**Searching among crystals of space group I-4 for a given band gap**

Among 10 crystals of space group I-4, we seek one whose band gap is 0.9 eV, to within 0.1 eV. Each candidate is calculated in turn with HSE06, using the unnamed code. The crystal structures used here had previously been relaxed with r2SCAN. We have at our disposal the mean atomic mass of each candidate, listed in the table below.

```
candidate   mean atomic mass (u)
TiSnS4                      49.1
AlGaCu2S4                   44.0
AlGaAg2S4                   55.1
AlGaAu2S4                   77.4
Ba2SiGeN4                   53.9
Cu2GePbS4                   66.9
Mg2SiGeN4                   25.7
GaCuHg2S4                   82.8
ZnAg2GeTe4                 108.0
Al2CuAgTe4                  92.0
```

For crystals of space group I-4, earlier results indicate that the band gap is mostly smaller where the mean atomic mass is higher. The choice of candidate is guided accordingly.

We begin with AlGaCu2S4, for which the calculation gives 2.6 eV.

The result exceeds the target. We therefore turn to AlGaAu2S4, whose mean atomic mass is higher at 77.4 u, and obtain 1.5 eV.

A linear estimate from the last two results places the target near a mean atomic mass of 95.6 u. The closest remaining candidate is Al2CuAgTe4, with 92.0 u. It yields 2.1 eV.

For Al2CuAgTe4, the value moved away from the target rather than toward it. The mean atomic mass is therefore not the only factor, and the search goes on. Since the value is too high, the next candidate should have a higher mean atomic mass. We choose ZnAg2GeTe4 (108.0 u), which gives 0.9 eV.

The result matches the target of 0.9 eV within the tolerance, so this is the crystal we were looking for.